Finding the biaxial strain in the (100) plane that gives Sr2RuO4 (I4/mmm) the right volume per atom

To settle which biaxial strain in the (100) plane yields a volume per atom of 14.19 Å³ for Sr2RuO4 (I4/mmm), within 0.03 Å³, a series of PBE calculations was run in the unnamed plane-wave code. Runs are available at 0, +1, +2 and +3 % and at no other settings.

A first calculation at 0 % yields 13.85 Å³. So far the result is too low. Physics offers a guide here: stretching a crystal usually gives it more volume. Following that hint, the next run uses +1 % and yields 14.01 Å³. On a linear estimate, the target lies at about +2.1 %. The nearest setting that can be used is +2 %, and it gives 14.18 Å³. The result of 14.18 Å³ at +2 % lies within the tolerance, so the search stops here.

Taken together, the calculations described so far appear in the following table in the order in which they were run.

| strain (%) | volume per atom (Å³) |
|---|---|
| 0 | 13.85 |
| 1 | 14.01 |
| 2 | 14.18 |